**Effective electron mass across crystals that contain indium: looking for a match**

Question for this entry: which of the 12 crystals that contain indium reaches an effective electron mass of 0.17 mₑ (within 0.02 mₑ)? Each candidate gets its own r2SCAN calculation in VASP. I collected the minimum direct gap of the candidates from earlier calculations:

| candidate | structure | minimum direct gap (eV) |
|---|---|---|
| In4SeC2S | I-4 | 0.791 |
| Al2InAs3 | P3m1 | 1.375 |
| ScGaIn4N6 | Cm | 1.255 |
| RbKInAgCl6 | F-43m | 1.518 |
| In4CdP4Se | R3m | 0.871 |
| YGaIn2N4 | Pm | 1.076 |
| Al3InS6 | Cm | 1.848 |
| Ga3In2B3N8 | Pm | 0.739 |
| YSc2In3N6 | Cm | 1.519 |
| KInTe2 | I4/mcm | 1.565 |
| Li3InF6 | Fm-3m | 5.891 |
| ScAlIn2N4 | R-3m | 2.272 |

Earlier results for crystals that contain indium show that those with a larger minimum direct gap mostly have a larger effective electron mass. I use this to choose the next candidate.

1. The first candidate is In4CdP4Se, and its effective electron mass comes out as 0.07 mₑ.
2. The result is below the target, so I picked YSc2In3N6, with a larger minimum direct gap of 1.519 eV. Result: 0.17 mₑ.

Good enough: this crystal meets the target, and it took two runs.